The question is simple to state: what biaxial strain in the (11-20) plane gives TaNbC (P-3m1) a strain normal to the plane of -0.38 %, to within 0.10 %? Calculations with PET-OMat-S in UPET 0.3.1 provide the answer. For this question, I am limited to -1.5, -0.75, +0.75 and +1.5 %.

A run at -0.75 % comes first, and it yields 0.50 %.

My result is too high at this point. Since a crystal that is stretched in a plane usually gets thinner across it, the next setting should be +1.5 %. It gives -0.87 %.

Fitting a straight line through the two latest runs, I estimate +0.70 %. At +0.75 %, the closest setting available, the value is -0.44 %.

That is close enough to the target of -0.38 %, and I stop after three runs.